Cd4Hg2SeS5 (P3m1): biaxial strain in the (11-20) plane required for a given volume per atom

We look for the biaxial strain in the (11-20) plane at which Cd4Hg2SeS5 (P3m1) has a volume per atom of 27.2 Å³, within 0.1 Å³. The runs use r2SCAN in the unnamed code. The set of settings for which results can be obtained is limited to 0, +1.5, +3 and +4.5 %.

The first run, at +1.5 %, gives 26.5 Å³. With the value too low, the next setting is chosen on the side indicated by physics: stretching a crystal usually gives it more volume. This gives +3 %, with the result 26.9 Å³. Fitting a straight line to the last two runs gives roughly +4.1 %. The closest setting is +4.5 %, where the value is 27.4 Å³. Between +3 % and +4.5 % there is no further setting, and the target 27.2 Å³ falls between their results. Neither is within the tolerance. The best available setting is +4.5 %, which gives 27.4 Å³. Interpolating linearly gives an estimate of about +3.9 %.

The complete sequence of runs is given in the following table.

```
strain (%)  volume per atom (Å³)
1.5                         26.5
3                           26.9
4.5                         27.4
```